## Selecting from crystals that contain magnesium by volume per atom

Which of 10 crystals that contain magnesium reaches a volume per atom of 30.4 Å³, within 0.7 Å³? Each candidate is calculated in turn with PBEsol in VASP. Each candidate's mean atomic mass, known beforehand, is given below.

```
candidate               mean atomic mass (u)
MgAg2SiSe4 (I-4)                        73.0
Y2MgGeSb (Pmc2_1)                       79.3
MgCdTeSe (P3m1)                         85.8
Mg4Zr2SiGeN8 (P1)                       30.8
Mg3Zn3Cd4Hg2S12 (P31m)                  62.7
MgNb (CsCl type)                        58.6
MgZnCu (Imma)                           51.1
MgCd2Hg3O6 (Cm)                         78.9
Mg2TeSe (R3m)                           63.8
Mg2ZrTiO6 (R3)                          28.4
```

Earlier results for crystals that contain magnesium show that those with a higher mean atomic mass mostly have a larger volume per atom. The choice of candidate follows this rule.

First, Mg3Zn3Cd4Hg2S12 is calculated, giving 22.9 Å³. Since the result is too low, MgCdTeSe is taken next, with its higher mean atomic mass of 85.8 u. It gives 30.5 Å³. The result meets the target of 30.4 Å³ within the tolerance, so this is the crystal sought.